In this example we search 12 crystals that contain scandium for an effective hole mass of 1.65 mₑ, allowing 0.05 mₑ, and we calculate the effective hole mass of one candidate at a time with WC in FLEUR MaX-R8.1. The starting point for these calculations was a set of structures already relaxed with r2SCAN.

From earlier calculations we already know the minimum direct gap of each candidate, as listed in the following table.

```
candidate              minimum direct gap (eV)
ScAlO3 (R-3c)                              4.0
Sc5InN6 (C2/m)                             0.5
ScInS2 (R-3m)                              1.2
ScH2F (P4/mmm)                             2.1
LaScAl2O6 (P-3m1)                          3.7
ScNiAs (half-Heusler)                      1.2
ScNiP (half-Heusler)                       1.3
YSc2InN4 (I-4m2)                           0.7
YSc2GaN4 (R-3m)                            1.4
ScInN2 (R3m)                               1.3
Sc2AlN3 (Immm)                             1.5
LaScO3 (P-6m2)                             1.9
```

Within crystals that contain scandium, earlier results show that a larger effective hole mass is mostly found together with a larger minimum direct gap, and we let this guide the choice.

We start with Sc5InN6, whose effective hole mass comes out as 0.40 mₑ. To raise the result, a candidate with a larger minimum direct gap is selected: LaScAl2O6 (3.7 eV), giving 1.68 mₑ. That falls within the tolerance, so the search ends here with this crystal after two runs.